Search for a prescribed elastic constant C33 among crystals of space group R3m

Which of 10 crystals of space group R3m has an elastic constant C33 of 371.97 GPa, within 10.00 GPa? We calculate the elastic constant C33 one candidate at a time with PET-OMat-S+D3(BJ) in UPET.

The mean nearest-neighbour distance of each candidate is known from earlier calculations, as listed below.

| candidate | mean nearest-neighbour distance (Å) |
|---|---|
| AlGa4Sb5 | 2.655 |
| ZnBe3Te2S2 | 2.255 |
| BiPTe2Se | 2.861 |
| Hg2TeSe | 2.716 |
| MgZnSe2 | 2.478 |
| ScSbTe2S | 2.795 |
| In4Se3S | 2.632 |
| ZnSiN2 | 1.781 |
| Sc2GaIn2N5 | 2.235 |
| LaNbN2Cl2 | 2.329 |

Guided by earlier results, in which crystals of space group R3m with a larger mean nearest-neighbour distance mostly show a lower elastic constant C33, the search proceeds accordingly.

For AlGa4Sb5, the first candidate, the elastic constant C33 is 101.00 GPa.

This is too low, so a crystal with a smaller mean nearest-neighbour distance follows: ZnSiN2 (1.781 Å), giving 365.94 GPa.

With this result, the crystal matching 371.97 GPa is found.